Thickness of a film with (11-20) faces as a handle on the mean nearest-neighbour distance of MgO (P6_3/mmc)

For MgO (P6_3/mmc), we want the thickness of a film with (11-20) faces that gives a mean nearest-neighbour distance of 1.9911 Å within 0.0002 Å. Calculations with PET-OMAD-S in UPET 0.3.1 settle this. We can run the calculations at 3.5, 5.3, 7 and 8.8 Å, and at no other settings.

The search begins with a run at 8.8 Å, which gives 1.9972 Å.
An extreme setting was used first, and the result was too high. The remaining candidates all lie on one side of it. Next is 7 Å, with a result of 1.9912 Å.
That is close enough to the target of 1.9911 Å, and the search stops.